For Cd2TeS (P3m1), the biaxial strain in the (0001) plane is varied until the calculated density equals 5.55 g/cm³ within 0.01 g/cm³. All runs use PBEsol in GPAW. Only the following settings can be evaluated: -0.75, 0, +0.75 and +1.5 %.

An initial run is made at 0 % and gives 5.50 g/cm³.
With the result too low, the next setting is chosen on the side indicated by physics: stretching a crystal usually lowers its density. The run at -0.75 % returns 5.55 g/cm³.
The result is close enough to the target, and the search stops after two runs.